### Tuning the density of states near the Fermi level of MoSi2C3 (Imm2) through the strain along [100] under uniaxial stress

It is to be determined at which strain along [100] under uniaxial stress a density of states near the Fermi level of 0.366 states/eV per atom ± 0.004 states/eV per atom is obtained for MoSi2C3 (Imm2). r2SCAN calculations are run in VASP for this. Prior to these calculations, the structures were relaxed with PBE. The runs are restricted to -2.25, -1.5, -0.75 and 0 %.

At 0 %, a value of 0.394 states/eV per atom is found in the first run. Too high a value was returned by the first run, made at an extreme setting. This left settings on a single side, of which -1.5 % was taken next. It gave 0.337 states/eV per atom. Linear estimation from the last two runs points to about -0.74 %, so -0.75 % is used as the nearest setting. This yields 0.366 states/eV per atom. With this, the target of 0.366 states/eV per atom is met within the tolerance, and the search is ended.